We searched for the biaxial strain in the (0001) plane that brings the mean nearest-neighbour distance of Zn2SeS (P3m1) to 2.373 Å within 0.001 Å, calculating each setting with r2SCAN in the unnamed plane-wave code. The available runs are restricted to -0.5, 0, +0.5 and +1 %, and intermediate settings were not computed.

The first run, at 0 %, gives 2.365 Å. It is known that stretching a crystal usually moves its atoms apart. As the value so far is too low, the search turned to +0.5 %, where the result was 2.369 Å. A straight line through the last two runs reaches the target at about +1.00 %. The nearest available setting is +1 %, which gives 2.373 Å. This lies within the tolerance around the target of 2.373 Å, so the search ends after three runs.